Which share of Te replaced by Se gives Bi4AsTe4Br (C2/m) a lattice parameter c of 7.39 Å, within 0.01 Å? Calculations with PBEsol+D3(BJ) in SIESTA will tell us. The runs available to us cover 0, 25, 50, 75 and 100 %, and nothing in between.

The first run, at 75 %, gives 7.27 Å. That's too low, and from one run we can't tell which way to move, so the next run is at 50 %. It gives 7.32 Å. Put a straight line through the last two results and it crosses the target around 15 %. The closest setting on offer is 25 %, which gives 7.39 Å. That is within the tolerance, so we stop.